**Finding the biaxial strain in the (010) plane that gives Cs2HgCl4 (P2_1) the wanted band gap**

The task here is to find the biaxial strain in the (010) plane at which Cs2HgCl4 (P2_1) has a band gap of 5.251 eV, allowing 0.008 eV either way. The calculations use GLLB-SC in GPAW. The geometries were fixed in advance by a relaxation with PBEsol, and these calculations used them as they were. I can only run the calculation at the following settings: -1.6, 0, +0.8 and +1.6 %.

I begin at 0 %, which gives 5.282 eV.

The value so far is too high, but I do not yet know which way to go. A second run at +1.6 % gives 5.212 eV.

If I draw a straight line through the last two results, it meets the target near +0.71 %. I run the closest available setting, +0.8 %, and obtain 5.252 eV.

The result is close enough to the target, so I end the search after three runs.